The question addressed here is at which pressure the volume per atom of GaInP2 (Cm) equals 22.448 Å³ to within 0.030 Å³. Calculations with PET-OMAD-S in UPET 0.3.1 are used to answer it. The available runs are restricted to the settings 0, 0.5, 1, 1.5 and 2 GPa.

The initial run is made at 0 GPa and gives 22.623 Å³.

It is known that pressure lowers the volume per atom. With the present value too high, the appropriate next setting is 0.5 GPa, and it gives 22.467 Å³.

The result agrees with the target of 22.448 Å³ within the tolerance, so no further run is needed.